Which strain along [0001] under uniaxial stress gives Al8Sb3As3P2 (P3m1) the wanted density

At which strain along [0001] under uniaxial stress does the density of Al8Sb3As3P2 (P3m1) come to 3.622 g/cm³, within 0.005 g/cm³? This was answered with PBE calculations in VASP. Runs were possible only at -2.4, -1.2, 0, +1.2 and +2.4 %.

The search started at -1.2 %, which gave 3.600 g/cm³. The value so far was too low. Since stretching a crystal usually lowers its density, the next run used -2.4 %, which gave 3.625 g/cm³. This was within the tolerance, and the search for 3.622 g/cm³ ended after two runs. An interpolation between the runs placed an exact value of 3.622 g/cm³ at about -2.26 %.